Target: electron affinity = 4.35 eV ± 0.08 eV. Candidates: 10 films with (11-20) faces that contain nitrogen. Method: PBE+D3(BJ) in GPAW 26.7.0, one candidate per run. All calculations use structures previously relaxed with PBE. Known band gap of the candidates (earlier calculations):

| candidate | crystal structure | film | band gap (eV) |
|---|---|---|---|
| ZnSiN2(11-20) | R-3m | 7.1 Å | 0.2 |
| AlGaAsN(11-20) | P3m1 | 7.2 Å | 0.5 |
| AlBN2(11-20) | – | 7 Å, N at the surface | 2.5 |
| GaInAsN(11-20) | R3m | 7.4 Å | 0.2 |
| Li4IN(11-20) | R-3m | 3.9 Å | 2.0 |
| Al5B5P2N8(11-20) | – | 7 Å, P at the surface | 1.7 |
| Ga2AsN(11-20) | P3m1 | 3.6 Å | 2.1 |
| Ga2PN(11-20) | R3m | 5.3 Å | 0.7 |
| Al2PN(11-20) | P3m1 | 7.0 Å | 1.5 |
| Al5B5As2N8(11-20) | – | 7 Å, As at the surface | 1.4 |

Earlier results for films with (11-20) faces that contain nitrogen show that those with a larger band gap mostly have a smaller electron affinity. This guides the choice of the next candidate.

1. Starting with Li4IN(11-20), the calculated electron affinity is 1.21 eV.
2. Too low. Next: ZnSiN2(11-20), with a smaller band gap (0.2 eV). Result: 4.40 eV.

With this result the crystal matches the target of 4.35 eV within the tolerance, and the search stops.